We want to find the biaxial strain in the (0001) plane at which ScGeSbTe4 (R3m) attains a mean nearest-neighbour distance of 2.899 Å, to within 0.001 Å. This is done with a series of calculations using LDA in SIESTA. In answering it, we can draw only on calculations at -1.6, -0.8, 0, +0.8 and +1.6 %, the settings at which runs are possible.

Starting at 0 %, we obtain 2.884 Å. The result up to this point is too low. It is known that stretching a crystal usually moves its atoms apart, so the setting has to be shifted accordingly, and with +1.6 % the calculation gives 2.899 Å. This lies within the tolerance of the target, so the search ends here.